For TaNbO4 (Cmmm), the pressure was sought at which the volume per atom equalled 11.6 Å³ to within 0.1 Å³. The runs used PBE in SIESTA. The set of settings at which runs could be made was restricted to 0, 2.5, 5 and 10 GPa.

Starting at 5 GPa, the calculated value was 11.8 Å³. The run left the value too high. As pressure lowers the volume per atom, the setting was moved to 10 GPa, and the result was 11.6 Å³. This met the tolerance, and no further runs were needed. In total, two runs were made.